## Cs2HfTiBr6 (P-3m1): biaxial strain in the (0001) plane required for a target density

At which biaxial strain in the (0001) plane does the density of Cs2HfTiBr6 (P-3m1) come to 5.26 g/cm³, within 0.01 g/cm³? This is determined with PBEsol in GPAW. Runs exist for -3, -2, -1 and 0 % and for no other setting.

We start at −1 %, which gives 5.34 g/cm³. Because stretching a crystal usually lowers its density, a value that is too high calls for 0 %. This gives 5.26 g/cm³. The result matches the target of 5.26 g/cm³ within tolerance, and no further runs are needed.